# Strain along [110] under uniaxial stress that gives MgO (rock salt) the wanted maximum zone-centre phonon frequency without LO shift

At which strain along [110] under uniaxial stress does the maximum zone-centre phonon frequency without LO shift of MgO (rock salt) come to 385 cm⁻¹? The answer is found by calculations with MACE-MPA-0+D3(BJ) in MACE 0.3.16. A deviation of up to 2 cm⁻¹ is accepted. Calculations are restricted to the settings -2.25, -1.5, -0.75 and 0 %.

Run one uses -0.75 %. It yields 374 cm⁻¹. The target is higher than this result. A second point is needed to find the direction. At 0 %, the value is 362 cm⁻¹. A linear estimate from the last two runs puts the target near -1.44 %. The closest setting that can be used is -1.5 %. It gives 386 cm⁻¹. The result is close enough to the target. The search finishes after three runs.